## Finding a crystal with a target ionisation energy among films that contain selenium

Here the search is over 14 films that contain selenium for an ionisation energy of 5.58 eV, allowing 0.05 eV. The calculations are done one at a time with LDA in GPAW. For the structures themselves, a relaxation with PBEsol was done first, and these calculations start from it. Here is the band gap for each candidate, taken from earlier calculations:

\begin{tabular}{lrrr}
\hline
candidate & crystal structure & film & band gap (eV) \\
\hline
ZnSe(110) & – & 8 Å, Se at the surface & 1.860 \\
Pb3SeS2(001) & Immm & 12.7 Å & 0.865 \\
Sb4Te3Se3(010) & C2/m & 8.3 Å & 0.818 \\
ZrSiSeO3(110) & – & 9 Å, Se at the surface & 1.173 \\
Hg5Te3Se2(110) & – & 12 Å, Se at the surface & 0.220 \\
Zn3Se2S(100) & Cmc2\_1 & 5.9 Å & 2.360 \\
Bi2Se3(100) & Pnma & 11.7 Å & 0.876 \\
HgCdSe2(11-20) & P3m1 & 8.7 Å & 1.053 \\
Zn2TeSe(100) & Pmn2\_1 & 8.3 Å & 1.981 \\
ZnCdSe2(11-20) & P3m1 & 6.2 Å & 1.877 \\
Ge5Te2Se2S(010) & Cm & 8.0 Å & 0.555 \\
BaTiAg2Se4(001) & I222 & 12.6 Å & 0.683 \\
Cd2HgTe2Se(11-20) & P3m1 & 4.5 Å & 1.608 \\
ZnTl2GeSe4(100) & I-42m & 11.9 Å & 0.518 \\
\hline
\end{tabular}

In films that contain selenium, the band gap and ionisation energy have tended to move together in earlier results: a larger band gap mostly means a higher ionisation energy. That guides the search.

The first candidate is Zn3Se2S(100), with an ionisation energy of 6.29 eV.

Too high, so the next choice is Cd2HgTe2Se(11-20), whose band gap is smaller at 1.608 eV. The result is 5.54 eV.

That is within tolerance, so this crystal is the answer to the search.